Solution: the biaxial strain in the (001) plane needed for a given minimum optical phonon frequency of SrAg2Si2 (I4/mmm)

We look for the biaxial strain in the (001) plane that brings the minimum optical phonon frequency of SrAg2Si2 (I4/mmm) to 87.3 cm⁻¹, allowing a deviation of 1.0 cm⁻¹. Each run uses PBEsol in the unnamed code. Runs are possible at 0, +1, +2 and +3 % and at no other setting.

A first run is made at 0 %, and it gives 91.2 cm⁻¹.

Next comes +2 %, which gives 78.3 cm⁻¹. It is chosen because the first run, made at the extreme setting, gave a value that was too high, so only settings on the opposite side are left to try.

The linear estimate from the last two runs is about +0.6 %. The closest setting we can use is +1 %, and there the result is 84.7 cm⁻¹.

No setting meets the target. The target of 87.3 cm⁻¹ falls between the results for 0 % and +1 %, two neighbouring settings, yet both miss it by more than the tolerance. The nearest result comes from +1 %, at 84.7 cm⁻¹, and a straight line between the two gives roughly +0.6 %.